# Identifying a crystal with a target formation energy among crystals that contain scandium

Which of 11 crystals that contain scandium has a formation energy of -0.8741 eV/atom, within 0.0500 eV/atom? We calculated the formation energy with PET-OMAD-S in UPET, one candidate at a time.

The mean atomic mass of each candidate is already known and is listed below.

| candidate | structure | mean atomic mass (u) |
|---|---|---|
| Y2ScGaN4 | R-3m | 43.56 |
| Sc2AlInN4 | R-3m | 35.97 |
| LuScS3 | Pnma | 63.22 |
| Sc4InN5 | R-3m | 36.47 |
| LaSc3InN5 | Imm2 | 45.86 |
| ScTiCN | R3m | 29.71 |
| ScTaGa2Si2 | C2 | 70.25 |
| YScGa2SbN5 | Imm2 | 46.51 |
| ScTi6W | P-6m2 | 64.50 |
| Sc5GaAs6 | P4/mmm | 62.00 |
| YScIn2N4 | C2/m | 52.44 |

Among crystals that contain scandium, a higher mean atomic mass has mostly been found together with a higher formation energy in earlier results, and the selection of candidates was guided accordingly.

The calculation for ScTi6W, taken first, gives 0.1148 eV/atom. The value lies above the target. The next candidate, LaSc3InN5, has a lower mean atomic mass of 45.86 u and gives -1.3465 eV/atom. Linear estimation from the two most recent results points to a mean atomic mass of about 51.89 u. Among the remaining crystals, YScIn2N4, with 52.44 u, is closest and gave -0.8961 eV/atom. With the tolerance met, this crystal is identified as the one sought.